## Finding the biaxial strain in the (001) plane that gives In3Co (P4_2/mnm) a chosen mean nearest-neighbour distance

The aim is to find the biaxial strain in the (001) plane at which the mean nearest-neighbour distance of In3Co (P4_2/mnm) reaches 2.568 Å, within 0.001 Å. Calculations with PET-OMAD-S in UPET 0.3.1 answer this. Runs could be carried out at -1.5, -0.75, 0, +0.75 and +1.5 % and at no other setting.

Starting at -0.75 %, the calculation returns 2.576 Å. It is known that stretching a crystal usually moves its atoms apart. With the current value too high, this fixes the side on which the next setting lies. The run at -1.5 % gave 2.568 Å. This value is within the tolerance. The search ends after two runs.